Target mean nearest-neighbour distance: candidates from crystals of two elements

Runs with LDA+U in VASP 6.6.1 are made on 13 crystals of two elements, one candidate at a time, to find one with a mean nearest-neighbour distance of 1.83 Å to within 0.05 Å.

Each candidate's mean atomic mass is already on hand and is given in the table below.

| candidate | mean atomic mass (u) |
|---|---|
| LuIn3 (Cu3Au type) | 129.9 |
| NbO2 (P4_2/mnm) | 41.6 |
| GdP (rock salt) | 94.1 |
| FeSe2 (Pnnm) | 71.3 |
| ZrO2 (I4_1/amd) | 41.1 |
| CdO (wurtzite) | 64.2 |
| GdAs (rock salt) | 116.1 |
| LaIn3 (Cu3Au type) | 120.8 |
| WO3 (P6/mmm) | 58.0 |
| TiO2 (P3_121) | 26.6 |
| La2O3 (P-3m1) | 65.2 |
| Y2O3 (P-3m1) | 45.2 |
| CdS (wurtzite) | 72.2 |

As a guide: in earlier results for crystals of two elements, a higher mean atomic mass usually came with a larger mean nearest-neighbour distance. The first candidate is La2O3, and its mean nearest-neighbour distance comes out as 2.40 Å. Too high. Moving to a lower mean atomic mass, we try TiO2 (26.6 u), which gives 1.82 Å. This is the crystal we were looking for, so the search stops here.